The band gap of GaB5P2N4 (Amm2) is calculated at several values of pressure with HSE06@PBE in GPAW, until it reaches 1.167 eV to within 0.020 eV. The crystal structures were relaxed beforehand with PBE+D3(BJ). Results can only be obtained for 0, 1.5, 3 and 4.5 GPa.

A first run at 0 GPa yields 1.515 eV. With the first result too high at an end of the range, only one side of the settings was left to try. Setting 3 GPa came next and yielded 1.163 eV.

This lies within the tolerance, so the search ends here. An interpolation between the runs puts the point of exactly 1.167 eV at roughly 2.97 GPa.